The question here is at which pressure the Fermi velocity of ZnFeCoSi (F-43m) reaches 2.00 ×10⁵ m/s, within 0.01 ×10⁵ m/s, and calculations with BLYP in VASP 6.6.1 are used to answer it. It should be kept in mind that the available settings are restricted to 0, 3, 6 and 9 GPa, and no calculation can be performed between or beyond them.

At 0 GPa, the starting point, the result is 1.92 ×10⁵ m/s. Since the first run used a boundary setting and fell short of the target, there was no choice about the direction in which to proceed. The following run, with 3 GPa, gave 2.00 ×10⁵ m/s. The value is within the tolerance, so the search stops at this point.